Finding the pressure that gives LaTaSi2O8 (I-4m2) the wanted minimum direct gap

The target is a minimum direct gap of 3.624 eV for LaTaSi2O8 (I-4m2), within 0.005 eV. I varied the pressure and calculated each setting with r2SCAN in the unnamed plane-wave code. At the moment the only settings I can compute are 0, 2.5, 5 and 7.5 GPa.

Starting at 2.5 GPa, I got 3.590 eV. The value is below the target. With a single run the direction is unclear, so I tried 5 GPa. That gives 3.621 eV. This one is within the tolerance. The search is finished.